Using GPAW 26.7.0 with HSE06@PBE, we search for the biaxial strain in the (0001) plane that brings the band gap of RbAu3Se2 (P-3m1) to 1.663 eV within 0.020 eV. Before the calculations, each crystal structure was relaxed with PBEsol. Runs can be carried out only at 0, +1.2, +2.4 and +3.6 %, with no intermediate settings.

At +3.6 %, the initial calculation yields 2.102 eV. The opening run at the edge of the range produced a value that is too high. With one side excluded, the search continues at +2.4 %, which yields 1.955 eV. Drawing a straight line through the last two results points to about 0.0 %. The run at 0 %, closest to this, gives 1.665 eV. No further adjustment is required, as this result meets the tolerance.

All runs described above are listed below in the order performed.

```
strain (%),band gap (eV)
3.6,2.102
2.4,1.955
0,1.665
```